### Locating the biaxial strain in the (100) plane that gives WMo (Cmmm) a chosen density

Calculations with EAM, run in LAMMPS, are used to find the biaxial strain in the (100) plane at which WMo (Cmmm) has a density of 14.93 g/cm³ to within 0.03 g/cm³. The choice of setting is confined to -3, -2, -1 and 0 %.

First run: 14.73 g/cm³ at 0 %. -2 % is chosen next because the value is too low and stretching a crystal usually lowers its density. It gives 15.09 g/cm³. From the last two runs, a linear estimate places the target at roughly -1.1 %. The run at -1 %, the nearest setting, yields 14.91 g/cm³. That is close enough to 14.93 g/cm³, and the search finishes here.

All runs described above are listed below in the order in which they were carried out.

| strain (%) | density (g/cm³) |
|---|---|
| 0 | 14.73 |
| -2 | 15.09 |
| -1 | 14.91 |